## Picking out a crystal with the right minimum direct gap from crystals of space group Pc

Our goal is a crystal with a minimum direct gap of 3.86 eV, within 0.08 eV, chosen from 8 crystals of space group Pc. The calculations use r2SCAN in the unnamed code, and we run them for one candidate at a time. Here are the candidates together with their volumes per atom, taken from earlier calculations.

```
candidate  volume per atom (Å³)
TaAlO4                     9.73
ZrTiO4                    10.96
Mg2SiGeN4                 11.15
LuTaO4                    12.11
TaAsP4O10                 14.37
TaBiP4O10                 14.76
TaSbP4O10                 14.60
ZrSnO4                    11.82
```

Earlier calculations on crystals of space group Pc show a trend that guides our choice: crystals of this kind with a larger volume per atom mostly have a smaller minimum direct gap.

The first candidate is TaBiP4O10. Its minimum direct gap comes out as 1.66 eV. Since the value is too low, a crystal with a smaller volume per atom is chosen next. This is ZrTiO4, with 10.96 Å³, and it gives 3.38 eV. Joining the last two results with a straight line points to a volume per atom near 9.90 Å³. We choose TaAlO4, whose volume per atom of 9.73 Å³ is closest, and get 3.87 eV. This matches the target of 3.86 eV, so this crystal is the one we were looking for. The search took three runs.